For Si2GeN4 (P2_1/m), find the biaxial strain in the (001) plane that gives an in-plane stress of −7.180 GPa, within 0.700 GPa. Method PET-MAD-S 1.6, program UPET 0.3.1. Choice of setting is restricted to -1.6, -0.8, +0.8 and +1.6 %.

Beginning at −0.8 %: −3.448 GPa. The value is too high. Since more stretching needs more tensile stress, the next setting is −1.6 %, which gives −7.079 GPa. That meets the target of −7.180 GPa within tolerance after two runs. Search complete.